This section records a search for the biaxial strain in the (001) plane at which the minimum direct gap of GePbSeS (Pm) equals 0.692 eV to within 0.010 eV. All runs used rev-vdW-DF2 in VASP. My runs can be set up at -2.4, -1.2, 0, +1.2 and +2.4 % and nowhere else.

My first run was at +2.4 %, and the result is 0.825 eV.
My first run used a setting at one end of the range, and its value came out too high. That leaves only the settings on one side, so I ran 0 % next. It gives 0.691 eV.
With this result the search is finished, after two runs in total.
An interpolation between the runs gives about +0.02 % for exactly 0.692 eV.